# Biaxial strain in the (0001) plane required for a given density of states near the Fermi level of VSnSe4 (P-3m1)

This section determines the biaxial strain in the (0001) plane required for VSnSe4 (P-3m1) to reach a density of states near the Fermi level of 0.432 states/eV per atom within 0.005 states/eV per atom. All runs were performed in VASP at the PBE+D3(BJ) level. No settings other than 0, +0.75, +1.5 and +2.25 % are accessible in the calculations.

The first run, at +1.5 %, gave 0.502 states/eV per atom. A value above the target was obtained, and one run alone gives no direction, so +2.25 % was tried next, with the result 0.534 states/eV per atom.

Joining the last two results by a straight line puts the target at roughly -0.14 %. At 0 %, the nearest available setting, the result was 0.435 states/eV per atom. With this result inside the tolerance, the search was concluded after three runs.